The question is which of 12 crystals that contain scandium has an effective electron mass of 0.349 mₑ, within 0.040 mₑ. I calculated the effective electron mass for one candidate at a time, with MS2 in VASP 6.6.1.

Here is the minimum direct gap of each candidate, taken from earlier calculations.

<table>
<tr><th>candidate</th><th>structure</th><th>minimum direct gap (eV)</th></tr>
<tr><td>ScN</td><td>P6_3/mmc</td><td>1.48</td></tr>
<tr><td>Sc3AlInN5</td><td>R3m</td><td>1.97</td></tr>
<tr><td>YScInN3</td><td>Imm2</td><td>1.85</td></tr>
<tr><td>Sc2AlBiO6</td><td>R3</td><td>2.78</td></tr>
<tr><td>K2ScBO4</td><td>F-43m</td><td>3.29</td></tr>
<tr><td>Y2ScInN4</td><td>I-4m2</td><td>1.10</td></tr>
<tr><td>ScAl2In2N5</td><td>R3m</td><td>1.23</td></tr>
<tr><td>ScInN2</td><td>R3m</td><td>1.26</td></tr>
<tr><td>Lu2YSc3O9</td><td>P3m1</td><td>4.22</td></tr>
<tr><td>Sc2AlInO6</td><td>R3</td><td>4.22</td></tr>
<tr><td>ScAlP2</td><td>P3m1</td><td>2.12</td></tr>
<tr><td>LaScO3</td><td>R-3c</td><td>4.55</td></tr>
</table>

The choice was guided by earlier results for crystals that contain scandium. In those, a larger minimum direct gap mostly came with a larger effective electron mass.

1. Sc2AlInO6 came first. Its effective electron mass is 0.477 mₑ.
2. The result is above the target. I moved to a crystal with a smaller minimum direct gap, K2ScBO4 with 3.29 eV. It comes out at 0.465 mₑ.
3. The value is too high. Next came Sc2AlBiO6, with a smaller minimum direct gap of 2.78 eV. That gives 0.835 mₑ.
4. Sc2AlBiO6 took the result further from the target. That shows the minimum direct gap is only a rough guide. Since the result is too high, a candidate with a smaller minimum direct gap was selected, namely Y2ScInN4 (1.10 eV), which gives 0.331 mₑ.

This is the one. The search among the crystals stops here.